## Candidate selection for a required maximum zone-centre phonon frequency without LO shift among crystals of space group P-6m2

This memo sets out a search among 10 crystals of space group P-6m2 for a maximum zone-centre phonon frequency without LO shift of 220.2 cm⁻¹ within 10.0 cm⁻¹, calculating one candidate at a time with SevenNet-l3i5 in SevenNet 0.13.0.

The mean nearest-neighbour distance of each candidate is known from earlier calculations and is listed below.

| candidate | mean nearest-neighbour distance (Å) |
|---|---|
| Sc2AlGaO6 | 1.9551 |
| Ti6GaSn | 2.8665 |
| BaNa4CS | 2.7294 |
| Sc2Ni2N3Cl3 | 2.1241 |
| Na2LiCuSe2 | 2.6595 |
| AlPb3 | 3.2690 |
| TiCo6Mo | 2.4912 |
| InAgAu2 | 2.8838 |
| Ni2AuSn | 2.5251 |
| EuAl9CoPd | 2.5539 |

Past results for crystals of space group P-6m2 suggest that a larger mean nearest-neighbour distance mostly means a lower maximum zone-centre phonon frequency without LO shift, and this is used to guide the search.

1. The first calculation, for EuAl9CoPd, yields 448.5 cm⁻¹.
2. The value exceeds the target. We therefore moved to InAgAu2, whose mean nearest-neighbour distance is larger at 2.8838 Å, and obtained 162.4 cm⁻¹.
3. From the last two results, a linear estimate puts the target at a mean nearest-neighbour distance of roughly 2.8172 Å. Among those left, Ti6GaSn is nearest with 2.8665 Å. It yielded 245.3 cm⁻¹.

Outcome: no match found. The guiding rule, taken together with the results so far, places the mean nearest-neighbour distance of the required crystal between 2.8665 Å and 2.8838 Å. No untried candidate lies in that interval. Closest result recorded: Ti6GaSn, with 245.3 cm⁻¹.